**Matching a given surface energy among films that contain scandium**

Which of 9 films that contain scandium has a surface energy of 1.314 J/m², within 0.060 J/m²? To answer this, the surface energy is computed for each candidate in turn, with PET-MAD-S 1.6 in UPET 0.3.1. The mean nearest-neighbour distance of each candidate, known from earlier calculations, is listed in the following table.

```
candidate        crystal structure    film  mean nearest-neighbour distance (Å)
Sc3AlIn2N6(100)               C2/m  14.3 Å                                 2.15
ScNbB2(100)                 Pmn2_1   9.5 Å                                 2.07
ScInCu2(110)               Heusler   6.7 Å                                 2.73
ScInAu2(110)               Heusler   7.1 Å                                 2.89
YSc5N6(100)                   C2/m  20.6 Å                                 2.22
Y2Sc2InN5(110)              I4/mmm   7.1 Å                                 2.25
ScAlInN3(11-20)               P3m1   4.7 Å                                 2.08
ScSb(001)                rock salt  14.7 Å                                 2.90
ScGaN2(010)                 Pmc2_1  11.8 Å                                 1.98
```

For films that contain scandium, a larger mean nearest-neighbour distance has in earlier results usually been accompanied by a lower surface energy. The next candidate was selected accordingly.

For the first candidate, ScNbB2(100), the surface energy comes out as 2.877 J/m². The result lies above the target, so ScSb(001), whose mean nearest-neighbour distance is larger at 2.90 Å, is calculated next. It yields 0.593 J/m². A linear estimate based on the two most recent results suggests a mean nearest-neighbour distance near 2.64 Å. Calculated next is ScInCu2(110), the nearest remaining at 2.73 Å, giving 1.392 J/m². Since the result is too high, ScInAu2(110) is chosen next for its larger mean nearest-neighbour distance of 2.89 Å. Its calculated value is 1.038 J/m². Within the set of candidates, the search produced no match. According to the results and the rule governing the search, a mean nearest-neighbour distance between 2.73 Å and 2.89 Å would be required. No untried candidate has a value in this interval. The result closest to it was 1.392 J/m², for ScInCu2(110).